**Search over share of K replaced by Na for a set density in K2Te (antifluorite)**

For K2Te (antifluorite), the share of K replaced by Na is varied until the density comes within 0.030 g/cm³ of 2.708 g/cm³. All runs use PBE in VASP 6.6.1. Runs are available only at 0, 25, 50, 75 and 100 %.

At 100 %, the first result is 2.934 g/cm³. The search began at the end of the range. That first value was too high. So the remaining settings all lie on one side. Next comes 75 %, which gives 2.769 g/cm³. The last change moved the value the right way. Going further, to 50 %, gives 2.627 g/cm³. Between 50 % and 75 % there is no further setting. The target of 2.708 g/cm³ lies between their two results. Each misses it by more than the tolerance. The closer is 75 %, giving 2.769 g/cm³. A linear estimate places the target near 64 %.

Each run from the text above appears in the following table. Rows follow the order of the runs.

```
share replaced (%)  density (g/cm³)
100                           2.934
75                            2.769
50                            2.627
```